## Longitudinal speed of sound among crystals of three elements

The task is to find, among 12 crystals of three elements, one with a longitudinal speed of sound of 6.332 km/s, within 0.200 km/s. Candidates are calculated one by one with WC in SIESTA.

The mean atomic mass of each candidate is already known:

| candidate | structure | mean atomic mass (u) |
|---|---|---|
| GaIn3Sb4 | P-43m | 112.7 |
| HfWO5 | Pmma | 63.2 |
| In2BrCl | R-3m | 86.2 |
| SrLi4N2 | I4_1/amd | 20.5 |
| ZnSnS2 | R-3m | 62.1 |
| ZrZnCu2 | Heusler | 70.9 |
| Mg3BN3 | P4/mmm | 18.0 |
| TlCuTe2 | P-4m2 | 130.8 |
| Mg3SnSe4 | Pm-3m | 63.4 |
| SrPb3O4 | Pm-3m | 96.7 |
| RuWO4 | Cmmm | 58.2 |
| Mg2TeSe | R3m | 63.8 |

For crystals of three elements, a higher mean atomic mass mostly goes with a lower longitudinal speed of sound. We use this to pick the next candidate.

The search begins with ZrZnCu2, whose longitudinal speed of sound is 5.362 km/s. Since the result is too low, the next candidate has a lower mean atomic mass. This is RuWO4, with 58.2 u. Its result: 6.914 km/s. A straight line through the last two results puts the target at a mean atomic mass of about 63.0 u. Of the candidates left, HfWO5 comes nearest, at 63.2 u. It gives 6.201 km/s. This is the crystal that was sought.